We looked for the thickness of a film with (11-20) faces that brings the electron affinity of MgZnO2 (P3m1) to 3.557 eV, with a tolerance of 0.010 eV, using PBEsol in Quantum ESPRESSO. The runs were limited to 4.9, 6.5, 8.2 and 9.8 Å, so no other settings were available to us.

We started at 4.9 Å and got 3.458 eV. The value from the first run, at the extreme setting, was too low. With only one direction left to go, we moved on to 6.5 Å. This run gave 3.558 eV. That is within the tolerance, so the search stops here.